Here the question is which of 10 crystals that contain hydrogen reaches an elastic constant C33 of 81.2 GPa within 5.0 GPa, answered by calculating one candidate at a time with PBEsol in VASP 6.6.1.

Listed below is the volume per atom for each candidate, as known from earlier calculations.

| candidate | structure | volume per atom (Å³) |
|---|---|---|
| PbH2 | rutile | 15.384 |
| ZrTi3H8 | I4/mmm | 7.473 |
| BaPH | R3m | 23.532 |
| BeH2 | P3_121 | 7.247 |
| K4HF3 | P4/mmm | 19.253 |
| BaHI | P4/nmm | 27.373 |
| MgH2 | rutile | 10.003 |
| Na2HCl | R-3m | 18.297 |
| CaH2 | rutile | 15.214 |
| BeH2 | rutile | 5.561 |

For crystals that contain hydrogen, earlier results indicate that the elastic constant C33 is mostly lower where the volume per atom is larger. This relation was used to choose candidates.

The search opens with K4HF3, whose elastic constant C33 comes out at 58.5 GPa.

Below target. Next is PbH2, chosen for its smaller volume per atom (15.384 Å³), with the result 84.1 GPa.

This crystal is therefore the one sought, and the search ends here.